Target: effective electron mass = 0.10 mₑ ± 0.02 mₑ. Candidates: 11 crystals of space group I-42d. Method: r2SCAN in VASP, one candidate per run. The table lists the band gap of each candidate as obtained in earlier calculations.

| candidate | band gap (eV) |
|---|---|
| GeO2 | 4.447 |
| CdSiSb2 | 0.537 |
| MgCN2 | 4.643 |
| SrGeH2O4 | 4.899 |
| LiGaSe2 | 2.704 |
| ZnSiSb2 | 0.812 |
| MgGeN2 | 3.163 |
| AgBO2 | 1.682 |
| AlAuSe2 | 0.615 |
| AlCuSe2 | 1.519 |
| KGaS2 | 3.155 |

In earlier results for crystals of space group I-42d, the effective electron mass mostly rises with the band gap: a larger band gap goes with a larger effective electron mass. The candidates are chosen accordingly.

KGaS2 is calculated first. Its effective electron mass is 0.40 mₑ.

Since the value lies above the target, ZnSiSb2 is chosen for its smaller band gap of 0.812 eV. It yields 0.16 mₑ.

Too high. Next: CdSiSb2, with a smaller band gap (0.537 eV). Result: 0.04 mₑ.

A linear estimate gives about 0.675 eV for the band gap required. Among the candidates not yet calculated, AlAuSe2 is closest at 0.615 eV. Its result is 0.09 mₑ.

With this result the crystal matches the target of 0.10 mₑ within the tolerance, and the search stops.